# Finding the biaxial strain in the (001) plane that gives ZrN (rock salt) a target volume per atom

We determine the biaxial strain in the (001) plane at which ZrN (rock salt) has a volume per atom of 11.938 Å³. The tolerance is 0.060 Å³. Calculations use SCAN as implemented in VASP. Calculations are available only at -3, -1.5, 0, +1.5 and +3 %.

We begin with 0 %, which gives 12.047 Å³. The result to date is too high. The next step follows from the fact that stretching a crystal usually gives it more volume. Setting −1.5 % gives 11.752 Å³. Between −1.5 % and 0 %, two neighbouring settings, the result passes the target of 11.938 Å³. Both results lie outside the tolerance. With 12.047 Å³, 0 % is the closer of the two. The target would be reached at roughly −0.6 % on a straight line.